## Finding the pressure at which InCuCl4 (P2/m) reaches a target mean nearest-neighbour distance

At which pressure does the mean nearest-neighbour distance of InCuCl4 (P2/m) come to 2.48 Å, within 0.01 Å? This was determined from PBE+D3(BJ) calculations in the unnamed plane-wave code. Within this study, runs can be made at 0, 2, 4 and 8 GPa and at no other setting.

We started at 0 GPa, which gives 2.53 Å. At this stage the result was too high. It is known that pressure usually brings the atoms closer together, so 4 GPa was chosen next, giving 2.48 Å. The result agrees with the target of 2.48 Å within the tolerance, so the search stopped here.